Sought among 12 films that contain sulfur: a surface energy of 0.18 J/m², within 0.01 J/m². Candidates are calculated one at a time with PET-OMAD-S in UPET 0.3.1.

From previous calculations, the candidates have the following mean nearest-neighbour distances:

| candidate | crystal structure | film | mean nearest-neighbour distance (Å) |
|---|---|---|---|
| Sn2TeS(11-20) | R-3m | 4.3 Å | 2.705 |
| ZnS(11-20) | wurtzite | 7.6 Å | 2.262 |
| ZnCd2SeS2(010) | Imm2 | 6.1 Å | 2.389 |
| SnPb4Te2S3(010) | I4mm | 12.5 Å | 2.815 |
| Mg2Hg2SeS3(11-20) | R3m | 6.3 Å | 2.434 |
| KCu3S2(100) | C2/m | 13.2 Å | 2.332 |
| Hg2SeS(11-20) | P3m1 | 8.5 Å | 2.509 |
| Sn4S5(001) | I4/m | 5.5 Å | 2.574 |
| Ge3TeSeS(11-20) | P3m1 | 5.9 Å | 2.491 |
| PdSeS(010) | P2_1/c | 8.6 Å | 2.255 |
| Sn2SeS(11-20) | R-3m | 8.3 Å | 2.673 |
| Pb3SeS2(110) | I4/mmm | 6.1 Å | 2.708 |

Earlier results for films that contain sulfur show that a larger mean nearest-neighbour distance mostly goes with a lower surface energy. This guides the choice of candidates.

Ge3TeSeS(11-20) first. Its surface energy comes out as 0.48 J/m². The value is above the target, so the next candidate has a larger mean nearest-neighbour distance. This is SnPb4Te2S3(010) (2.815 Å), which gives 0.15 J/m². Below the target, so a smaller mean nearest-neighbour distance is tried next. Pb3SeS2(110), at 2.708 Å, gives 0.17 J/m². Close enough to 0.18 J/m², so this is the crystal sought.